Pressure needed to reach a target lattice parameter a in TiSi2SnC2 (P3m1)

Using PBEsol in VASP 6.6.1, we determine at which pressure the lattice parameter a of TiSi2SnC2 (P3m1) comes to 3.04 Å, within 0.01 Å. Calculations are available only at the following settings: 0, 2, 4 and 8 GPa.

The search starts at 0 GPa, and the value there is 3.09 Å. The value so far is too high. Since pressure usually shortens the lattice parameters, the next setting to try is 4 GPa, which gives 3.06 Å. A linear estimate from the last two results puts the target near 6.7 GPa. We run the closest available setting, 8 GPa, and obtain 3.04 Å. This is within the tolerance, so the search ends here.